Searching among crystals that contain gallium for a given shear modulus

Which of the 14 crystals that contain gallium has a shear modulus of 57.8 GPa, within 2.0 GPa? We calculate the shear modulus of one candidate after another with MACE-MPA-0 in MACE 0.3.16.

Earlier calculations provide the volume per atom for each of the candidates, which we collect in the table below.

```
candidate	structure	volume per atom (Å³)
Sc3Ga2InN6	R3	13.7
LiGaAsI	R3m	27.6
Ca2LiGaO4	P4/mmm	12.4
GaInSe3	R32	24.3
Ga2In6SbAsP6	Cm	26.6
GaIn3S6	R3	21.6
Al2GaIn3Sb3As3	Pmm2	29.5
YAl2Ga4InN8	Cm	12.6
GaP	wurtzite	21.0
Al4GaInN6	Cm	11.6
Sc2Ga4FeGe2	I4/mmm	17.5
Ti3Be2Ga	P-3m1	13.6
GaInBi2O6	P-6m2	14.7
AlGaFe2	P4/mmm	12.1
```

To decide which candidate to try, we rely on earlier results for crystals that contain gallium, in which those with a larger volume per atom mostly have a lower shear modulus. For the first candidate, GaP, the calculation gives 42.1 GPa. That is too low, so the next candidate should have a smaller volume per atom: Sc2Ga4FeGe2, with 17.5 Å³, which gives 43.0 GPa. The value is too low. A smaller volume per atom should help, so we take Ti3Be2Ga, whose volume per atom is 13.6 Å³, and obtain 44.6 GPa. Since the result is below the target, we turn to a crystal with a smaller volume per atom, namely Al4GaInN6 (11.6 Å³). It gives 98.8 GPa. Drawing a straight line through the last two results, we expect the target near a volume per atom of 13.1 Å³. The closest remaining candidate is YAl2Ga4InN8 (12.6 Å³), which yields 68.4 GPa. After five runs, the search stops without finding the crystal it was meant to find. The rule behind the search and the values obtained so far place the wanted volume per atom between 12.6 Å³ and 13.6 Å³, but no remaining candidate has a volume per atom in that range. Of the crystals computed, YAl2Ga4InN8 came closest, with 68.4 GPa.